At which biaxial strain in the (001) plane does the volume per atom of NaH (rock salt) reach 13.31 Å³, within 0.02 Å³? Answered by PBEsol calculations in VASP. Choice of setting is restricted to -2.25, -1.5, -0.75 and 0 %.

Beginning at 0 %: 13.75 Å³. Because stretching a crystal usually gives it more volume and the current value is too high, -0.75 % is tried next. It gives 13.60 Å³. By a linear estimate the target lies at about -2.20 %. Next run at -2.25 %, the nearest setting: 13.30 Å³. The target of 13.31 Å³ is met within tolerance, so the search stops here.